Using Quantum ESPRESSO with PBEsol, we search for the biaxial strain in the (10-10) plane at which the mean nearest-neighbour distance of AlH3 (R-3c) equals 1.717 Å to within 0.001 Å. Keep in mind that runs are possible at -1, 0, +1 and +2 % and at no other settings.

We begin at 0 %, which gives 1.722 Å.

We know that stretching a crystal usually moves its atoms apart. With the current value too high, this points to -1 % as the next setting, and the run there gives 1.717 Å.

This value is close enough to the target, so the search is finished.